### A search of crystals that contain nitrogen for a prescribed effective electron mass

The target is an effective electron mass of 0.503 mₑ, with a tolerance of 0.040 mₑ, and the candidates are 11 crystals that contain nitrogen. Their effective electron mass is calculated individually with PBEsol in SIESTA. Structural relaxation preceded the calculations and was carried out with r2SCAN. Earlier calculations provide the minimum direct gap for all candidates. These values are collected below.

```
candidate      structure  minimum direct gap (eV)
Sc2AlIn2N5          C2/m                     1.59
Y3AlN4                Pm                     1.78
Sc2AlIn3N6            Pm                     1.74
ScAl2InN4           P4mm                     0.69
Y2ScInN4              Cm                     1.25
HfNbNO3             P2_1                     2.49
LiTaN2              R-3m                     1.83
TaAgN2              R-3m                     1.19
AlGaIn4N6             Cm                     0.70
LaTiNO2       I2_12_12_1                     1.32
Hf3Si6Ge3N16          P1                     2.89
```

Among crystals that contain nitrogen, a larger minimum direct gap has mostly gone with a larger effective electron mass in earlier results, and the choice is made accordingly.

1. For LiTaN2, the first candidate, the calculation gives 0.664 mₑ.
2. The value lies above the target. Choosing a smaller minimum direct gap, the next candidate is Sc2AlIn2N5 at 1.59 eV, giving 0.500 mₑ.

The crystal thus meets the target of 0.503 mₑ, and no further candidate is examined.